Screening crystals of space group R3m by minimum direct gap

Which of 9 crystals of space group R3m has a minimum direct gap of 1.14 eV, to within 0.10 eV? The minimum direct gap is calculated for one candidate at a time, with SCAN in VASP 6.6.1. Earlier calculations have already provided the volume per atom for all the candidates, which are listed here.

| candidate | volume per atom (Å³) |
|---|---|
| AlBN2 | 8.17 |
| GeSnSeS | 24.38 |
| Zn2Cd2Te3Se | 29.83 |
| MgGeN2 | 11.98 |
| GaBN2 | 8.60 |
| InAlSb2 | 31.91 |
| ZrHfNi2Sn2 | 18.56 |
| InBN2 | 10.53 |
| Ge2TeSe | 24.70 |

Earlier results for crystals of space group R3m show that those with a larger volume per atom mostly have a smaller minimum direct gap, and we use this to guide the choice.

Our first candidate, GeSnSeS, gives 0.41 eV.

To bring the value up, we pick a crystal with a smaller volume per atom: ZrHfNi2Sn2, at 18.56 Å³. This gives 1.08 eV.

That matches the target of 1.14 eV within the tolerance, and the search is complete after two runs.